The task in this entry is to find the strain along [0001] under uniaxial stress at which the band gap of Zn3Cd2Se2S3 (R3m) comes to 1.134 eV, with a tolerance of 0.020 eV. I use LDA in SIESTA. The available settings are limited to -3, -1.5, 0, +1.5 and +3 %. No other settings can be run.

I start at -3 % and obtain 1.460 eV.

I began at an extreme setting, and the value came out too high. That leaves the settings on a single side, and of these I take -1.5 % next. The result is 1.407 eV.

The change was in the right direction but too small, so I take +1.5 % next and obtain 1.245 eV.

A straight line through the last two runs reaches the target at about +3.6 %. The nearest setting available is +3 %, which gives 1.142 eV.

This meets the target of 1.134 eV within the tolerance, so no further run is needed.